We want to find which of 13 crystals of space group I-4 has an elastic constant C12 of 107.26 GPa, within 6.00 GPa. We calculate the elastic constant C12 for one candidate at a time with SevenNet-0 in SevenNet. Earlier calculations give the volume per atom of each candidate, as listed below.

| candidate | volume per atom (Å³) |
|---|---|
| La2NbVO8 | 14.19 |
| YTaSiGeO8 | 10.63 |
| ZrHfGeSnO8 | 11.26 |
| InCu2BTe4 | 26.44 |
| ZnAgAsO4 | 15.58 |
| Hf2SiGeO8 | 10.19 |
| WPb2TeO8 | 15.80 |
| Zn4SiGeO8 | 12.23 |
| Si9C | 18.05 |
| ZrHfGe2O8 | 10.68 |
| In5As4P | 28.85 |
| Sm2NbVO8 | 13.19 |
| Al4GaP5 | 20.87 |

To choose the next candidate, I rely on earlier results for crystals of space group I-4: those with a larger volume per atom mostly have a lower elastic constant C12.

Our first calculation treats InCu2BTe4 and gives an elastic constant C12 of 44.85 GPa.

The value falls short of the target. We therefore try Al4GaP5, which has a smaller volume per atom of 20.87 Å³, and obtain 61.99 GPa.

With the result below the target, we turn to a smaller volume per atom. The candidate WPb2TeO8 has a volume per atom of 15.80 Å³ and gives 64.56 GPa.

Since the last value is too low, the next candidate is Zn4SiGeO8, with a smaller volume per atom of 12.23 Å³. We obtain 103.73 GPa.

The search stops here, after four runs, because this crystal meets the target closely enough.